Goal: find the strain along [001] under uniaxial stress at which MnTeSe (P2_1/c) has a volume per atom of 19.16 Å³ (±0.03 Å³). All runs used PET-OMat-S in UPET 0.3.1. Runs are only available at -2.4, -1.2, 0, +1.2 and +2.4 %.

I started at 0 % and got 19.03 Å³. Since stretching a crystal usually gives it more volume and the value so far is too low, +1.2 % is the next setting to try. It gives 19.17 Å³. Close enough to 19.16 Å³, so that ends the search after two runs.